For NiCuRu (Imm2), the mean nearest-neighbour distance is to be brought to 2.4721 Å, within 0.0010 Å, by choice of pressure. Each run is a calculation with SCAN in VASP. Runs can be carried out at 0, 2.5, 5, 7.5 and 10 GPa and at no other setting.

A first calculation at 0 GPa returns 2.4947 Å. The last result is too high, and pressure usually brings the atoms closer together. Accordingly, 2.5 GPa is tried next. It yields 2.4907 Å. The last step went the right way but not far enough, so the next run is at 5 GPa, further on. It gives 2.4836 Å. From the last two runs, a straight line puts the target near 9.0 GPa. Taking the closest setting, 10 GPa, gives 2.4717 Å. The tolerance is met, so no further run is needed.

The table below collects every run described so far, in the sequence in which they were performed.

```
pressure (GPa)	mean nearest-neighbour distance (Å)
0	2.4947
2.5	2.4907
5	2.4836
10	2.4717
```